## Search for a target minimum direct gap among crystals that contain germanium

Which of 11 crystals that contain germanium has a minimum direct gap of 4.220 eV, within 0.200 eV? The minimum direct gap is calculated with HSE06@PBE in GPAW 26.7.0, one candidate at a time. Geometries were taken from a prior relaxation with PBEsol.

The mean atomic mass is already known for each candidate:

| candidate | mean atomic mass (u) |
|---|---|
| ZrGe3O8 (C222) | 36.43 |
| Ge3SnO8 (P2) | 38.72 |
| CsGeCl3 (R3m) | 62.38 |
| SiGe3Sn2N8 (Pm) | 42.53 |
| GeO2 (P6_322) | 34.88 |
| GeC (Pnnm) | 42.32 |
| Sr3GeSe (P3m1) | 82.89 |
| GeO2 (I-42d) | 34.88 |
| Li4SiGeO6 (Cm) | 18.71 |
| GeCN2O (P2_1) | 25.73 |
| Zr2GeSnO8 (Cmm2) | 41.81 |

The choice among crystals that contain germanium is guided by earlier results. Within crystals that contain germanium, a higher mean atomic mass mostly comes with a smaller minimum direct gap.

1. A first calculation for CsGeCl3 yields 1.855 eV.
2. Since the value is below the target, Ge3SnO8 is chosen for its lower mean atomic mass of 38.72 u. Its result is 3.373 eV.
3. A linear estimate from the last two results gives a mean atomic mass of about 25.52 u. Of the remaining candidates, GeCN2O (25.73 u) is closest. It yields 5.762 eV.
4. The target lies below this value, so ZrGe3O8, at a higher mean atomic mass of 36.43 u, is calculated next: 4.303 eV.

The search ends with this crystal, which meets the target of 4.220 eV after four runs.